The task is to find, among 8 crystals of the NiAs type, one with a density of states near the Fermi level of 0.42 states/eV per atom to within 0.02 states/eV per atom. Candidates are calculated one by one with rSCAN in VASP. The crystal structures had previously been relaxed with r2SCAN. The known mean atomic masses of the candidates are as follows.

| candidate | mean atomic mass (u) |
|---|---|
| MnP | 43 |
| CoRu | 80 |
| MnAs | 65 |
| MnSb | 88 |
| CoNi | 59 |
| MnBi | 132 |
| MoN | 55 |
| CoCu | 61 |

In earlier results for crystals of the NiAs type, those with a higher mean atomic mass have mostly shown a lower density of states near the Fermi level. The search makes use of this.

CoNi is taken first. Its density of states near the Fermi level is 0.99 states/eV per atom. With the result above the target, MnBi follows, having a mean atomic mass of 132 u, which is higher. Its result is 0.36 states/eV per atom. The value lies below the target, so MnSb, whose mean atomic mass of 88 u is lower, is calculated next, giving 0.41 states/eV per atom. The result falls within the tolerance of the target, so this is the crystal being sought.